For LaGa2Ag3O6 (C2/m), the density is to be brought to 6.99 g/cm³, within 0.01 g/cm³, by varying the strain along [100] under uniaxial stress. Calculations with r2SCAN in the unnamed code supply the values. Runs can be performed at -2, -1, 0, +1 and +2 % and at no other settings.

The search begins at 0 %, which gives 6.92 g/cm³. So far the result is too low. It is known that stretching a crystal usually lowers its density. The search therefore moves to -2 %, which gives 6.99 g/cm³. This is within the tolerance, and the search ends.